Our aim is a volume per atom of 10.959 Å³ for Ni6SiGe (P4/mmm), within 0.020 Å³. The setting to vary is the biaxial strain in the (001) plane, and each run is a PBE calculation in VASP. Runs can be done at -3, -2, -1 and 0 %, but not at any setting in between or beyond.

A first calculation at 0 % yields 11.119 Å³. The current result is too high. Given that stretching a crystal usually gives it more volume, the setting −2 % is the sensible next step, and it yields 10.899 Å³. A linear estimate from the last two runs points to about −1.5 %. We use −1 %, the nearest setting we can run, and obtain 11.011 Å³. We stop here without a hit. The results for −2 % and −1 % bracket 10.959 Å³, and no setting lies between these two. Neither is within the tolerance. The closer one is −1 %, giving 11.011 Å³, and a straight-line estimate puts the target at about −1.5 %.